Target for W3MoO12 (Pmmm): a density of 6.44 g/cm³, within 0.01 g/cm³. I change the biaxial strain in the (010) plane and calculate each setting with PET-MAD-S 1.6 in UPET 0.3.1. The settings open to me are -1.6, -0.8, 0, +0.8 and +1.6 %, and nothing else.

The first run, at 0 %, gives 6.38 g/cm³.

So far the result is too low. I know that stretching a crystal usually lowers its density, so the next setting to try was -0.8 %. It gave 6.44 g/cm³.

Good enough: the result is within tolerance, and I made two runs in total.